A crystal with a wanted minimum direct gap among crystals that contain tellurium

Among 8 crystals that contain tellurium, we search for one with a minimum direct gap of 0.48 eV within 0.06 eV, calculating each candidate separately with PBEsol in SIESTA 5.4.2.

For each candidate, the formation energy from earlier calculations is listed here.

```
candidate           formation energy (eV/atom)
HgZnTe2 (P-4m2)                         -0.194
Ge4PbTe2Se3 (R3m)                       -0.256
NaYTeSe (R3m)                           -1.573
RbLuTe2 (R-3m)                          -1.369
Zn2Cd3TeS4 (I-4m2)                      -0.604
Cd4Hg2Te4SeS (C2)                       -0.312
Cd4TeSe2S (Pm)                          -0.475
GePb4Te4Se (R3m)                        -0.356
```

Here we rely on earlier results for crystals that contain tellurium, in which a higher formation energy mostly goes together with a smaller minimum direct gap. For Ge4PbTe2Se3, the first candidate, the result is 0.41 eV. Too low, then. Next is Cd4Hg2Te4SeS, whose formation energy of -0.312 eV/atom is lower, and it yields 0.15 eV. Here the rule of thumb fails: Cd4Hg2Te4SeS lies further from the target, so more than formation energy matters. The search proceeds. To bring the value up, the next candidate has a lower formation energy: Zn2Cd3TeS4 (-0.604 eV/atom). It returns 0.67 eV. From a linear estimate, the target corresponds to a formation energy near -0.497 eV/atom. The closest remaining crystal is Cd4TeSe2S, at -0.475 eV/atom, and its result is 0.50 eV. Here we have found the crystal in question, and no further run is needed.